### Ti2CN (R-3m): the thickness of a film with (11-20) faces that gives a wanted work function

At which thickness of a film with (11-20) faces does the work function of Ti2CN (R-3m) reach 3.435 eV, within 0.006 eV? Calculations with vdW-DF in SIESTA answer this. Structures were relaxed beforehand with PBE. The possible settings are 4.5, 6.1, 7.6 and 9.1 Å, and no others.

The run at 4.5 Å comes first and gives 3.590 eV.

With the first run at an extreme setting and its value too high, the search can only continue to one side. 6.1 Å gives 3.431 eV.

The target, 3.435 eV, is met within tolerance, and the search ends.